# Tuning the lattice parameter c of PtTe (R-3m) by share of Te replaced by Se

Using r2SCAN+D3(BJ) in VASP 6.6.1, we search for the share of Te replaced by Se that gives PtTe (R-3m) a lattice parameter c of 19.70 Å, within 0.04 Å. Only the settings 0, 12.5, 62.5, 87.5 and 100 % were available for the calculations.

Starting with 12.5 %, we get 20.11 Å. That is too high, and one run does not tell us which way to go, so a second run follows at 87.5 %. It gives 19.51 Å. A straight line through the last two runs reaches the target at about 64 %. The nearest available setting is 62.5 %, which gives 19.70 Å. The result is within the tolerance, so the search is complete after three runs in total.